We look for a band gap on the k-point mesh of 2.62 eV, within 0.10 eV, among 15 crystals of four elements. The band gap on the k-point mesh is calculated with PBE+U in VASP 6.6.1, one candidate at a time. A gap below 0.1 eV counts as zero. From earlier calculations, each candidate has a known formation energy. The table collects them.

| candidate | structure | formation energy (eV/atom) |
|---|---|---|
| Ba3Fe2O5F2 | I4/mmm | -2.835 |
| EuGdReC2 | Pnma | -0.083 |
| K2NaCoF6 | I4/mmm | -2.791 |
| Li2NiOF2 | P4/nmm | -2.514 |
| La3HfFe5O14 | P321 | -2.724 |
| CrCd3RhO6 | R-3c | -1.435 |
| Na2MnSi2O6 | Fdd2 | -2.750 |
| LaMn4Co3O12 | Im-3 | -1.959 |
| DyCrAgO4 | P4/nmm | -2.253 |
| RbKCoF4 | C2/m | -2.750 |
| KNaVF5 | Cmcm | -3.099 |
| NaMn2SnF9 | C2/c | -2.779 |
| GdAl2Ga2Ni | Cmcm | -0.564 |
| Sr2Mn3CuO6 | Fmmm | -1.963 |
| KNa7Co2O6 | C2/m | -1.486 |

Among crystals of four elements, a higher formation energy mostly goes with a smaller band gap on the k-point mesh, according to earlier results. That helps us pick the next candidate. First up is DyCrAgO4, with a band gap on the k-point mesh of 0.00 eV. This is too low, so we go to a crystal with a lower formation energy. That is KNaVF5, with -3.099 eV/atom. Its result is 2.57 eV. So the search ends here, after two runs. This is the crystal we wanted.